This section asks which strain along [001] under uniaxial stress gives Ba3SrZr2O8 (Amm2) a minimum direct gap of 3.046 eV, within 0.009 eV. Each run is a PBEsol calculation in VASP. The choice is restricted to the settings -1.5, 0, +1.5 and +3 %, since runs are possible at these values only.

The first run, at 0 %, gives 3.132 eV. The result lies above the target. To learn which way to go, we add a run at -1.5 %, which gives 3.047 eV. With the result inside the tolerance around the target of 3.046 eV, the search is complete.